At what thickness of a film with (010) faces does the band gap of Cd4Se3S (Cm) reach 1.82 eV, to within 0.04 eV? We answer this with PBEsol calculations in GPAW. Calculations are available only at 4.3, 6.4, 8.5 and 10.6 Å, so the answer has to be one of these settings.

The first run, at 4.3 Å, gives 2.20 eV.

Too high at the outermost setting: the remaining candidates all lie on one side. Moving to 6.4 Å, we obtain 1.81 eV.

That is close enough to 1.82 eV, and the search stops after two runs.